We searched for the biaxial strain in the (11-20) plane that brings the mean nearest-neighbour distance of NbTe (NiAs type) to 2.739 Å within 0.002 Å, calculating each setting with PBEsol in VASP. The available runs are restricted to -1, 0, +1 and +2 %, and intermediate settings were not computed.

A first calculation at 0 % yields 2.761 Å. The value so far is too high, and since stretching a crystal usually moves its atoms apart, the next run moved to -1 %, which gave 2.740 Å. With this the target of 2.739 Å is met within the tolerance, and the search is complete.